## Screening crystals that contain sodium for a target Debye temperature

The search covers 8 crystals that contain sodium for a Debye temperature of 225.91 K, within 7.00 K. Each candidate is run separately with CHGNet 0.3.0 in the chgnet package.

The mean nearest-neighbour distance of every candidate is known from earlier calculations and listed below.

```
candidate           mean nearest-neighbour distance (Å)
Na2TaOsO6 (R-3)                                  2.0568
Na3As (P6_3/mmc)                                 2.9850
NaLiMg2V2O8 (Amm2)                               1.8396
NaHf2FeO6 (Amm2)                                 2.0156
Na2VOsO6 (R-3)                                   2.0034
K2NaRhF6 (Fm-3m)                                 2.2342
NaLuCo4O8 (F-43m)                                1.9705
Na2MnFeF6 (C2/m)                                 2.1561
```

Among crystals that contain sodium, those whose mean nearest-neighbour distance is larger have mostly shown a lower Debye temperature in earlier results. The search uses this as a guide.

The search starts with NaLiMg2V2O8, which gives 416.27 K.

The result is too high. Next comes Na3As, whose mean nearest-neighbour distance is larger (2.9850 Å). It gives 175.47 K.

Since the result falls short of the target, the next candidate is chosen with a smaller mean nearest-neighbour distance. This is K2NaRhF6, with a mean nearest-neighbour distance of 2.2342 Å, and its calculation yields 276.98 K.

Outcome: none. By the search rule and the results so far, the mean nearest-neighbour distance should lie between 2.2342 Å and 2.9850 Å. No remaining candidate has a mean nearest-neighbour distance in that interval. The nearest value came from Na3As (175.47 K).